**Screening films that contain lithium by ionisation energy**

Which of 10 films that contain lithium has an ionisation energy of 4.8 eV, within 0.1 eV? We calculate the ionisation energy with r2SCAN in GPAW, one candidate at a time. Each candidate already has a calculated band gap. The values are these:

```json
[
  {"candidate": "NaLiSiH6(110)", "crystal structure": "F-43m", "film": "7.5 Å", "band gap (eV)": 2.2},
  {"candidate": "Li2HCl(11-20)", "crystal structure": "R-3m", "film": "5.0 Å", "band gap (eV)": 4.0},
  {"candidate": "Li4PH(001)", "crystal structure": "I4_1/a", "film": "9.0 Å", "band gap (eV)": 1.8},
  {"candidate": "LiCl(110)", "crystal structure": "rock salt", "film": "9.0 Å", "band gap (eV)": 5.7},
  {"candidate": "LiInSe2(010)", "crystal structure": "Pna2_1", "film": "4.2 Å", "band gap (eV)": 2.7},
  {"candidate": "LiBC(11-20)", "crystal structure": "P6_3/mmc", "film": "6.9 Å", "band gap (eV)": 1.4},
  {"candidate": "LiGaSe2(110)", "crystal structure": "I-42d", "film": "8.3 Å", "band gap (eV)": 2.8},
  {"candidate": "LiI(110)", "crystal structure": "rock salt", "film": "10.6 Å", "band gap (eV)": 4.2},
  {"candidate": "LiCuS(11-20)", "crystal structure": "P6_3/mmc", "film": "5.8 Å", "band gap (eV)": 2.3},
  {"candidate": "Li2Se(110)", "crystal structure": "antifluorite", "film": "17.0 Å", "band gap (eV)": 3.6}
]
```

For films that contain lithium, earlier results link a larger band gap to a higher ionisation energy in most cases. The search uses this to pick candidates.

For LiInSe2(010), the first candidate, the calculation gives 6.4 eV. The result exceeds the target. We move to a smaller band gap and pick LiBC(11-20) (1.4 eV), which gives 4.6 eV. The last two results, joined by a straight line, call for a band gap near 1.5 eV. Among the candidates left, Li4PH(001) at 1.8 eV comes nearest and gives 3.5 eV. For Li4PH(001), the value moves the wrong way. The band gap alone does not settle the outcome. Since the value is too low, we choose LiCuS(11-20), whose band gap is larger at 2.3 eV. Its result is 5.4 eV. From a straight line through the last two points, the target falls at a band gap of about 2.1 eV. We take NaLiSiH6(110) (2.2 eV), the nearest one left, and get 4.8 eV. The value falls within the tolerance, which makes this the crystal the search looks for.